# Searching crystals of space group Fm-3m that contain chlorine for a target mean nearest-neighbour distance

Using PET-OMat-S in UPET, we calculate the mean nearest-neighbour distance of candidates from a set of 12 crystals of space group Fm-3m that contain chlorine, one at a time, until one lies within 0.0090 Å of 2.8129 Å.

The table below lists the mean atomic mass of each candidate, which is already known.

| candidate | mean atomic mass (u) |
|---|---|
| K2ReCl6 | 53.0 |
| K3ScCl6 | 37.5 |
| Tl3SbCl6 | 94.8 |
| K2LiScCl6 | 34.3 |
| K2LuAgCl6 | 57.4 |
| Cs2AgSbCl6 | 70.8 |
| Cs2NaVCl6 | 55.2 |
| Cs2NaSbCl6 | 62.3 |
| K3MoCl6 | 42.6 |
| Na6MnCl8 | 31.8 |
| CsK2GaCl6 | 49.4 |
| Cs2LiLuCl6 | 66.0 |

We can use a trend from earlier results here. For crystals of space group Fm-3m that contain chlorine, those with a higher mean atomic mass mostly also have a larger mean nearest-neighbour distance.

The first candidate is Cs2AgSbCl6, and its mean nearest-neighbour distance comes out as 2.9130 Å. To bring the result down, we choose Cs2NaVCl6, whose mean atomic mass of 55.2 u is lower. Its result is 2.7135 Å. Fitting a straight line to the last two results gives a mean atomic mass of about 63.0 u. The best match left is Cs2NaSbCl6 (62.3 u), which comes out at 2.9238 Å. A straight line through the last two results puts the target at a mean atomic mass of about 58.6 u. Among the remaining candidates, K2LuAgCl6 comes nearest (57.4 u), and it gives 2.8218 Å. Its value is close enough to 2.8129 Å, which makes it the crystal we wanted. The search took four runs.